This section records a search among 12 crystals that contain aluminium for one with a Debye temperature of 380.7 K, with a tolerance of 10.0 K. Candidates are calculated one after another with PBE+D3 using CP2K 2026.2.

The table below gives the volume per atom of each candidate, taken from earlier calculations.

| candidate | structure | volume per atom (Å³) |
|---|---|---|
| AlBSbAs | R3m | 21.0 |
| Al3SbAsP | P3m1 | 24.3 |
| Al2SbAs | P-4m2 | 26.4 |
| AlAs | zinc blende | 23.2 |
| Al2Ga3Sb3P2 | Imm2 | 25.8 |
| Al5GaAsPN4 | P3 | 13.9 |
| GaAlN2 | P4/mmm | 9.0 |
| AlInBiAs | Pmm2 | 30.7 |
| Al4SbAs3 | P-43m | 24.8 |
| Al3Sb2As | I-4m2 | 27.5 |
| Al4SbAs3 | Amm2 | 24.8 |
| Al4Sb2AsP | Pm | 25.6 |

The choice is guided by earlier results for crystals that contain aluminium: within that group, those with a larger volume per atom mostly show a lower Debye temperature. The first candidate is Al2Ga3Sb3P2, with a Debye temperature of 320.2 K. Too low, so the search moves to a smaller volume per atom. AlAs, at 23.2 Å³, yields 388.4 K. The target is reached with AlAs, at 388.4 K.